This search looks for the biaxial strain in the (001) plane that brings the density of Al5As4P (I-4) to 3.498 g/cm³. A deviation of up to 0.010 g/cm³ is accepted. All runs use PBE in CP2K 2026.2. The set of possible settings was limited to -4.5, -3, -1.5 and 0 %.

The first run, at 0 %, gives 3.348 g/cm³. The result so far is too low. It is known that stretching a crystal usually lowers its density. The next run therefore uses −3 %. It gives 3.465 g/cm³. A linear estimate from the last two points puts the target near −3.8 %. We run at −4.5 %, the closest setting available. The result is 3.530 g/cm³. The target of 3.498 g/cm³ is not reached within the tolerance by any available setting. It lies between the results of the neighbouring settings −4.5 % and −3 %. The nearer result is 3.530 g/cm³, obtained with −4.5 %. A linear estimate places the target at about −3.8 %.

The table below lists all runs described above, in the order in which they were made.

| strain (%) | density (g/cm³) |
|---|---|
| 0 | 3.348 |
| −3 | 3.465 |
| −4.5 | 3.530 |